Which of 10 crystals that contain yttrium has an elastic constant C33 of 318.19 GPa, within 8.00 GPa? We calculate the elastic constant C33 for one candidate at a time with PET-OMat-S in UPET 0.3.1.

Earlier calculations give the volume per atom of each candidate, as listed below.

```
candidate  structure  volume per atom (Å³)
Y2Sc2InN5        R3m                  13.1
YZnSi          P-62m                  19.3
YIn2N3         P-3m1                  13.6
Y2AlN3         P-3m1                  12.6
YAl8Ru4       I4/mmm                  16.0
YCd4PO4       P4/mmm                  17.0
YCoAgB2        I-4m2                  12.8
Li2YB2C       I4/mmm                  12.8
Y3TiO6         P-62m                  17.3
Y2MgAu2Sn       P3m1                  23.9
```

Earlier results for crystals that contain yttrium show that those with a larger volume per atom mostly have a lower elastic constant C33. This guides the choice of the next candidate. For the first candidate, Y2AlN3, the calculation yields an elastic constant C33 of 356.26 GPa. This is too high, so the next candidate has a larger volume per atom: YIn2N3, at 13.6 Å³. It gives 287.17 GPa. The last two results suggest, by a linear estimate, a volume per atom of about 13.2 Å³, so the next candidate is Y2Sc2InN5 (13.1 Å³). Its result is 330.27 GPa. After three runs, the search stops without a crystal that meets the target of 318.19 GPa. The trend in the results and the guiding rule point to volume per atom between 13.1 Å³ and 13.6 Å³. No remaining candidate lies in that interval. Y2Sc2InN5 comes closest, with 330.27 GPa.